The question was at which strain along [111] under uniaxial stress the maximum zone-centre phonon frequency without LO shift of AlRu (CsCl type) comes to 352.6 cm⁻¹, within 2.0 cm⁻¹. We answered it with PBEsol calculations in VASP. Only the settings -3, -2, -1 and 0 % can be computed.

The first run, at 0 %, gave 322.7 cm⁻¹. Starting at the limit of the range, the first run gave too low a value. The remaining settings all lie on one side of it. Of these, -1 % comes next. Its run gives 337.9 cm⁻¹.

From the last two runs, a linear estimate puts the target at about -2.0 %. The run at the nearest setting, -2 %, yielded 354.0 cm⁻¹. With 354.0 cm⁻¹ at -2 %, the target was reached.